**Finding the pressure that sets the volume per atom of LiZnPS4 (I-4)**

The question is at which pressure the volume per atom of LiZnPS4 (I-4) reaches 21.255 Å³, within 0.060 Å³. Calculations with PBE in the unnamed code answer it. Runs are available only at 0, 0.5, 1 and 2 GPa.

The search starts at 0 GPa. The result is 21.966 Å³. So far the result is too high. Because pressure lowers the volume per atom, the search moved to 0.5 GPa. That run gave 21.612 Å³. The last two runs, joined by a straight line, point to about 1.00 GPa. The next run is at 1 GPa, the nearest setting. It gives 21.283 Å³. This is within the tolerance of the target, so the search stops.